**Target effective electron mass: candidates among crystals of space group I-4 that contain selenium**

The aim is to find, among 10 crystals of space group I-4 that contain selenium, one with an effective electron mass of 0.113 mₑ to within 0.003 mₑ. Each candidate is calculated in turn with r2SCAN in GPAW 26.7.0.

Known values of the band gap, from earlier calculations, are as follows:

<table>
<tr><th>candidate</th><th>band gap (eV)</th></tr>
<tr><td>ZnGa2Se4</td><td>2.04</td></tr>
<tr><td>NaAl2AgSe4</td><td>2.26</td></tr>
<tr><td>Al2CdSe4</td><td>2.66</td></tr>
<tr><td>ZrSnSe4</td><td>1.24</td></tr>
<tr><td>Ga2CdSe4</td><td>1.95</td></tr>
<tr><td>AlGaAg2Se4</td><td>1.27</td></tr>
<tr><td>NaGa2AgSe4</td><td>1.51</td></tr>
<tr><td>Ga2HgSe4</td><td>1.45</td></tr>
<tr><td>InAg2BSe4</td><td>0.92</td></tr>
<tr><td>NaIn2AgSe4</td><td>1.09</td></tr>
</table>

Candidates are chosen using a trend seen in earlier results for crystals of space group I-4 that contain selenium. Those with a larger band gap mostly show a larger effective electron mass.

The first result, for Ga2CdSe4, is 0.167 mₑ. Too high. The next choice is NaGa2AgSe4, whose band gap of 1.51 eV is smaller, and its result is 0.159 mₑ. The result exceeds the target. We move to a smaller band gap and take AlGaAg2Se4 (1.27 eV), which yields 0.134 mₑ. Linear estimate from the last two results: a band gap of about 1.07 eV. The nearest remaining candidate, NaIn2AgSe4 at 1.09 eV, gives 0.146 mₑ. The result for NaIn2AgSe4 moved away from the target, against the rule of thumb, so the band gap is not all that counts. The search continues. To bring the value down, the next candidate has a smaller band gap. This is InAg2BSe4 at 0.92 eV, giving 0.113 mₑ. That meets the target of 0.113 mₑ within the tolerance. The search ends here, after five runs.